### Control of product of resistivity and mean free path in Co (fcc) by pressure

This memo describes a search for the pressure at which Co (fcc) has a product of resistivity and mean free path of 4.43 ×10⁻¹⁶ Ω m², with a tolerance of 0.01 ×10⁻¹⁶ Ω m². The calculations use PBEsol in GPAW. Calculations are available only at the following settings: 0, 5, 10 and 20 GPa.

The starting point is 0 GPa. The result there is 4.47 ×10⁻¹⁶ Ω m². With the first run at the limit of the range giving too high a value, the remaining settings all lie on one side of it. Of these, 10 GPa is taken next. The result is 4.38 ×10⁻¹⁶ Ω m². The linear estimate based on the last two runs is approximately 4.4 GPa. The closest setting that can be used is 5 GPa, and it yields 4.43 ×10⁻¹⁶ Ω m². The result is close enough to the target, and the search stops after three runs.